At which thickness of a film with (11-20) faces does the density of states near the Fermi level of RhRu (R-3m) reach 1.613 states/eV per atom, within 0.004 states/eV per atom? This is determined here through PBE calculations in SIESTA. The admissible settings are limited to 4, 5.4, 6.7 and 8.1 Å.

The search begins at 6.7 Å, which gives 1.587 states/eV per atom. The value falls short of the target, and one run alone does not indicate the direction of change. A second run at 4 Å yields 1.625 states/eV per atom.

As 4 Å and 6.7 Å bracket the target, the search continues at 5.4 Å, which lies between them. The value there is 1.615 states/eV per atom. The target is thereby reached within the tolerance, which ends the search after a total of three runs.